## Finding a crystal among crystals that contain lead that has the wanted bulk modulus

This entry follows a search through 10 crystals that contain lead for a bulk modulus of 60.7 GPa, within 1.0 GPa. Each candidate is calculated in turn with PBEsol, using VASP.

From earlier calculations, the candidates have the following values of mean nearest-neighbour distance:

```
candidate  structure  mean nearest-neighbour distance (Å)
SrW2PbO8         I-4                                 1.93
SnPbF4        P4/mmm                                 2.52
SnPb2Se3      I4/mmm                                 3.00
Ge2PbTe3       P-3m1                                 3.01
Ba2HfPbO6       I4/m                                 2.22
Sn4PbS5       I4/mmm                                 2.84
SnPbTe2         R-3m                                 3.17
MgPbSe2         R-3m                                 2.84
Ba2PbAs2      Cmc2_1                                 2.99
Pb4Te3Se        Pmmm                                 3.15
```

Earlier results for crystals that contain lead show that those with a larger mean nearest-neighbour distance mostly have a lower bulk modulus. This helps decide which candidate to try next.

We start with SnPb2Se3, which gives 54.3 GPa. Since that is too low, we pick Sn4PbS5, whose mean nearest-neighbour distance is smaller at 2.84 Å. Its result is 61.2 GPa. So this is the crystal we were looking for.